I ask which of 12 crystals of two elements has a minimum optical phonon frequency of 219 cm⁻¹, within 8 cm⁻¹, and calculate the minimum optical phonon frequency for one candidate at a time with rVV10 in the unnamed plane-wave code. I list the volume per atom of each candidate as found in earlier calculations.

```
candidate          volume per atom (Å³)
B3As (Cm)                         13.00
TaS2 (R3m)                        20.00
MnCl2 (R-3m)                      22.69
CrO2 (R3m)                         9.77
ZrSe2 (P6_3/mmc)                  26.03
GeSe (Pnma)                       25.07
SnI2 (R-3m)                       41.65
CdI2 (R-3m)                       36.55
Bi2Te3 (R-3m)                     36.17
PdTe2 (Pa-3)                      25.86
Al2Co (CdI2 type)                 13.67
BiBr (C2/m)                       35.52
```

Among crystals of two elements, a larger volume per atom has mostly gone with a lower minimum optical phonon frequency in earlier results. I let this guide which candidate to try.

For CrO2, the first candidate, the result is 445 cm⁻¹. Since the result lies above the target, I choose a candidate with a larger volume per atom. It is ZrSe2 (26.03 Å³), and the result is 18 cm⁻¹. A straight line through the last two results puts the target at a volume per atom of about 18.38 Å³. Of the candidates left, TaS2 comes nearest with 20.00 Å³, and it gives 215 cm⁻¹. So this is the crystal the search was meant to find.